We ask at which biaxial strain in the (0001) plane the minimum direct gap of Mg4TeSeS2 (P3m1) reaches 0.87 eV, within 0.02 eV, and answer with rev-vdW-DF2 calculations in Quantum ESPRESSO. All structures here are relaxed beforehand with PBE. The answer has to come from a fixed set of settings, because runs are possible only at -4.5, -3, -1.5 and 0 %.

Our first setting is 0 %. It gives 1.26 eV. Our first choice is the setting at one end of the range, and the result is too high. Only one side is left to search. We continue with −3 %, which gives 1.03 eV. We fit a straight line to the last two runs and read off about −5.1 %. The run at −4.5 %, nearest to that, gives 0.87 eV. The result matches 0.87 eV within the tolerance, which ends the search.